**Films that contain yttrium: looking for a suitable ionisation energy**

The question was which of 11 films that contain yttrium has an ionisation energy of 4.54 eV, to within 0.09 eV. I calculated the ionisation energy for one candidate at a time with PBEsol in the unnamed plane-wave code.

Here are the band gaps of the candidates, as known from previous calculations:

| candidate | crystal structure | film | band gap (eV) |
|---|---|---|---|
| SrYCoO4(100) | I4mm | 3.7 Å | 0.214 |
| Y10Se2O13(100) | – | 11 Å, Se at the surface | 1.255 |
| LaYO3(10-10) | R32 | 5.2 Å | 2.318 |
| Y2O3(0001) | P-3m1 | 17.4 Å | 4.254 |
| LaY3O6(11-20) | P3m1 | 3.7 Å | 2.897 |
| YSc4GaN6(110) | – | 9 Å, Ga at the surface | 0.318 |
| KYF4(11-20) | R-3m | 8.1 Å | 6.521 |
| LaLuY2O6(11-20) | P3m1 | 3.7 Å | 2.829 |
| Y2Si2O7(110) | C2/m | 5.4 Å | 3.758 |
| YS2(010) | C2/m | 6.4 Å | 1.556 |
| YSc4InN6(110) | – | 9 Å, In at the surface | 0.412 |

Within films that contain yttrium, earlier results point to a higher ionisation energy for those with a larger band gap in most cases, so I used that as a guide.

The search began with LaYO3(10-10), giving 4.11 eV.

With the result too low, I turned to LaLuY2O6(11-20), which has a larger band gap (2.829 eV), and obtained 4.54 eV.

So this is the crystal in question, and the search ended after two runs.